The question here is at which biaxial strain in the (0001) plane the density of Ru (hcp) comes to 12.42 g/cm³, to within 0.03 g/cm³. Calculations with PBEsol in CP2K are used to find it. The settings open to us are limited to -1.6, -0.8, 0, +0.8 and +1.6 %, so only these can be considered.

Our starting point is -1.6 %. There the result is 12.73 g/cm³.

The result is too high. Physics helps with the next choice here: stretching a crystal usually lowers its density. Following this, we move to 0 %, which gives 12.43 g/cm³. This value is close enough to the target, so the search is finished.